The aim is to find, among 12 crystals that contain copper, one whose Debye temperature is 238 K within 10 K. Candidates are done one at a time, with SevenNet-0 in SevenNet. Earlier calculations give the volume per atom for each candidate. They are listed below.

| candidate | structure | volume per atom (Å³) |
|---|---|---|
| Cu2AgRu | P3m1 | 14.04 |
| Sr2CuTeO6 | I4/m | 13.05 |
| InCu4Pd | F-43m | 13.93 |
| Th8Cd3Cu | P422 | 29.12 |
| MgBe8CdCu2 | P-4m2 | 10.33 |
| Cu3Ag3Au2Sn4 | P2/m | 19.27 |
| CaCuO2 | P4/mmm | 12.00 |
| AlInCu | half-Heusler | 18.91 |
| CaCu2Sn2 | C2/m | 21.64 |
| Li3Cu | Cu3Au type | 15.19 |
| CoCu | P2/m | 11.38 |
| In6CoCu2Au3 | P2/m | 21.10 |

The candidates are crystals that contain copper. In earlier results for such crystals, a larger volume per atom mostly went with a lower Debye temperature. This rule guides the search. Th8Cd3Cu goes first and gives 115 K. This is below the target. A candidate with a smaller volume per atom is needed, and CaCu2Sn2 (21.64 Å³) is chosen. It gives 182 K. By a straight line through the last two results, the target lies near a volume per atom of 15.39 Å³. Li3Cu comes closest among the rest (15.19 Å³) and gives 241 K. Its value meets the target of 238 K. This is the crystal that was looked for.